Using LDA in VASP, candidates from 11 crystals of two elements are calculated one after another to find a minimum direct gap of 1.670 eV, within 0.080 eV. Structures used here come from an earlier relaxation with PBE.

Each candidate's mean atomic mass, known beforehand, appears in the table below.

```
candidate  structure  mean atomic mass (u)
BeSe        wurtzite                 43.99
TiO2            C2/m                 26.62
Ga2Se3            Cc                 75.27
CeO2          rutile                 57.37
Al2S3           R-3c                 30.03
ZnSe          P6_3mc                 72.18
BaH2        fluorite                 46.45
BP          wurtzite                 20.89
TiO2          rutile                 26.62
Si2Ge           C2/m                 42.93
CdS         wurtzite                 72.23
```

Guiding the choice is a trend seen in earlier results for crystals of two elements, where a higher mean atomic mass mostly goes with a smaller minimum direct gap.

1. For Al2S3, the first candidate, the minimum direct gap comes out as 2.589 eV.
2. The value lies above the target, so the search turns to a higher mean atomic mass and takes BaH2, at 46.45 u. This gives 1.671 eV.

Thus the crystal being looked for is found after two runs.